Which strain along [100] under uniaxial stress brings the density of TiTaPb2O6 (P4/mmm) to 9.252 g/cm³, within 0.004 g/cm³? Calculations with SevenNet-l3i5, done in SevenNet 0.13.0, settle this. Runs are possible only at -1, -0.5, 0, +0.5 and +1 %.

Start at 0 %. The run gives 9.271 g/cm³.

Result so far: too high. From physics, stretching a crystal usually lowers its density. The search therefore continues with +0.5 %, which gives 9.250 g/cm³. This lies within the tolerance. The search is complete after two runs.